## Selection by mean nearest-neighbour distance within a set of crystals that contain tellurium

To determine which of 11 crystals that contain tellurium has a mean nearest-neighbour distance of 3.0393 Å (tolerance 0.0200 Å), successive rev-vdW-DF2 calculations were performed in Quantum ESPRESSO 7.5, one candidate at a time.

For each candidate the mean atomic mass is already available, and the values are listed below.

| candidate | structure | mean atomic mass (u) |
|---|---|---|
| Ge2Sn2TeS3 | Pm | 75.8 |
| Sb2Te2Se | R3m | 115.5 |
| Pt2Bi2Te5 | P-3m1 | 160.7 |
| NbWTe4 | Cm | 131.2 |
| InTe | R3m | 121.2 |
| GaInTe2 | Cm | 109.9 |
| GeBi2Sb2Te7 | P3m1 | 135.6 |
| Ga2TeSe | R3m | 86.5 |
| Pt2Te2SeS | P3m1 | 126.1 |
| ReW2MoTe8 | Pmm2 | 139.2 |
| Hf3Te2Se2S2 | C2/m | 112.5 |

Among crystals that contain tellurium, earlier results show that a higher mean atomic mass generally goes with a larger mean nearest-neighbour distance. This trend guided the choice of candidates.

The search started with Ge2Sn2TeS3, yielding 2.5842 Å.

With the result below the target, the search moved to GeBi2Sb2Te7, whose mean atomic mass is higher at 135.6 u, and obtained 3.0500 Å.

This crystal thus satisfies the target of 3.0393 Å and concludes the search.